# Finding a target longitudinal speed of sound among crystals of space group Cmmm

Which of 12 crystals of space group Cmmm has a longitudinal speed of sound of 8.068 km/s, within 0.200 km/s? We calculate the longitudinal speed of sound for one candidate at a time, with PBEsol in VASP 6.6.1.

For each candidate, earlier calculations provide the volume per atom. The following table collects them.

| candidate | volume per atom (Å³) |
|---|---|
| HfTa | 19.2 |
| ScAsO4 | 10.6 |
| ZrTa | 19.5 |
| Si3CO8 | 7.5 |
| SiSn2PbO8 | 11.4 |
| HfSiGe2O8 | 9.7 |
| Sn4TeSe3 | 27.5 |
| TiTa | 17.0 |
| Si3GeO8 | 8.2 |
| YSc2GaN4 | 11.6 |
| Y2ScAlN4 | 12.4 |
| SrCaZr2O6 | 13.4 |

We choose the next candidate with a rule from earlier results. For crystals of space group Cmmm, the longitudinal speed of sound is mostly lower when the volume per atom is larger.

1. First we calculate Si3CO8. Its longitudinal speed of sound is 10.011 km/s.
2. The result is too high. A crystal with a larger volume per atom should help. We choose Y2ScAlN4, at 12.4 Å³, and get 8.145 km/s.

With this crystal the search is complete.